Calculations with the unnamed plane-wave code at the rVV10 level were used to find the pressure for which the lattice parameter c of H8C14N (C2/c) lies within 0.02 Å of 6.70 Å. Only a fixed set of settings could be run, namely 1.5, 3, 4.5 and 6 GPa.

A first run at 1.5 GPa resulted in 6.87 Å. The last result was too high, and because pressure usually shortens the lattice parameters, the following run used 3 GPa. It returned 6.71 Å. Since this value lies within the tolerance, no further runs were needed, and the search took two runs in total.